We go through 8 crystals that contain aluminium one at a time, computing the elastic constant C13 with SG4 in VASP 6.6.1, until one lands within 1.0 GPa of 73.0 GPa.

The volumes per atom of the candidates come from earlier calculations and are listed below.

| candidate | structure | volume per atom (Å³) |
|---|---|---|
| AlTlAsP | R3m | 24.7 |
| Al4GaAs3P2 | I-4m2 | 21.7 |
| AlO | I4/mmm | 12.8 |
| Al4GaSb2As3 | I-4m2 | 25.0 |
| Al2CoRu | P4/mmm | 12.3 |
| AlAgTe2 | P-4m2 | 29.8 |
| Sc2AlGa | P4/mmm | 18.5 |
| Al4GaAs3N2 | I-4m2 | 17.0 |

Earlier results for crystals that contain aluminium show that those with a larger volume per atom mostly have a lower elastic constant C13. This guides the choice of candidates.

Starting candidate Al4GaAs3P2. Result: 59.5 GPa.

Below target, so a smaller volume per atom is next: Al4GaAs3N2 (17.0 Å³) gives 78.9 GPa.

The linear estimate from the last two results points to a volume per atom near 18.4 Å³. The closest remaining candidate is Sc2AlGa, at 18.5 Å³. Result: 73.5 GPa.

This crystal fits 73.0 GPa, so the search closes after three runs.